Search for a target density among crystals that contain hafnium

To find which of 10 crystals that contain hafnium had a density of 11.14 g/cm³ (tolerance 0.20 g/cm³), I calculated the density candidate by candidate using SevenNet with SevenNet-0.

The table below gives the known mean atomic mass of each candidate.

| candidate | structure | mean atomic mass (u) |
|---|---|---|
| HfCo2PtSi4 | Pm | 75.5 |
| Na2Hf3Cl8 | R-3m | 66.5 |
| Zr5HfAgAu2 | Fmm2 | 126.3 |
| ZrHfTi2Si4 | Pm | 59.7 |
| HfSi2GeO8 | C2/m | 36.3 |
| Hf4CN | P2/c | 123.3 |
| Zr3HfN4 | P4/mmm | 63.5 |
| ZrHfCo4Si4 | Cmmm | 61.8 |
| Sr2ZrHfO6 | P4/mmm | 54.1 |
| Hf2InC | P6_3/mmc | 121.0 |

For crystals that contain hafnium, a higher mean atomic mass had mostly gone with a higher density in earlier results. I chose candidates with that in mind.

First I calculated HfSi2GeO8. Its density was 6.31 g/cm³.

Too low, so I moved to a higher mean atomic mass and tried Hf4CN, whose mean atomic mass is 123.3 u. The result was 12.48 g/cm³.

Too high, so I moved to a lower mean atomic mass and tried Hf2InC, whose mean atomic mass is 121.0 u. The result was 11.23 g/cm³.

Since that was close enough to 11.14 g/cm³, this crystal was the one sought.